Can one of 12 crystals that contain magnesium reach a band gap of 1.09 eV? A match within 0.10 eV counts. We test candidates one after another with PBE+D3, run in CP2K. The atom positions and cell shapes come from an earlier relaxation with PBEsol. The mean atomic mass of every candidate is already known. The table lists it.

```
candidate    structure  mean atomic mass (u)
Mg5Zn2O7          C2/m                  26.0
MgGeN2          Pna2_1                  31.2
Mg4Zn3O7          C2/m                  29.0
MgZnO2              Cm                  30.4
MgZn4S5            R3m                  44.6
Mg2Zn2CdSe5        R3m                  68.7
Mg2Zn2Te3Se         Pm                  80.1
MgSiO3            C2/c                  20.1
MgZn4CdSe6          C2                  72.7
MgZn4CdO6           C2                  41.2
MgZnSi2N4         P2_1                  25.2
MgZnO2           P-4m2                  30.4
```

The choice follows a trend seen in earlier results for crystals that contain magnesium. In these crystals, the band gap mostly falls as the mean atomic mass rises. A higher mean atomic mass usually means a smaller band gap.

For MgGeN2, the first candidate, the band gap is 2.90 eV. Too high. Mg2Zn2CdSe5 has a higher mean atomic mass, namely 68.7 u, so it comes next. It gives 1.12 eV. That is close enough to 1.09 eV. The search among the crystals ends here.